**Finding the strain along [001] under uniaxial stress that gives LaB6 (Pm-3m) a wanted mean nearest-neighbour distance**

I ask at which strain along [001] under uniaxial stress the mean nearest-neighbour distance of LaB6 (Pm-3m) reaches 1.8669 Å, within 0.0005 Å, and answer it with SevenNet-0 calculations in SevenNet. I can only run calculations at the following settings: 0, +1, +2 and +3 %.

The first run, at 0 %, gives 1.8602 Å.

With the value too low at this point, I use the fact that stretching a crystal usually moves its atoms apart. Accordingly I run +2 % next, which gives 1.8667 Å.

The result falls inside the tolerance, and I stop the search at this point.